For Co2NiSi6 (P-3m1), the pressure is varied until the lattice parameter c comes within 0.0060 Å of 9.2299 Å. All runs use PBEsol in Quantum ESPRESSO 7.5. The settings that can be computed are 0, 2, 4, 6 and 8 GPa.

The first calculation is done at 0 GPa. It gives 9.2637 Å. The value so far is too high. It is known that pressure usually shortens the lattice parameters. The next setting is therefore 2 GPa. It gives 9.2312 Å. The result meets the target within the tolerance. No further runs are needed.